Task: find the pressure at which the minimum direct gap of KNa2Sb (Heusler) reaches 1.447 eV, within 0.080 eV. Each run calculates the minimum direct gap with PBEsol in FLEUR MaX-R8.1. Runs are possible only at 0, 1.5, 3 and 6 GPa.

At 6 GPa, the first calculation gives 1.682 eV. Result of the first run, at the edge of the range: too high. The search therefore moves to the only side left and runs 3 GPa, obtaining 1.277 eV. The results for 3 GPa and 6 GPa bracket 1.447 eV, and no setting lies between them. Both miss the tolerance. 3 GPa is the closer, at 1.277 eV. A straight line through the two results crosses the target at about 4.3 GPa.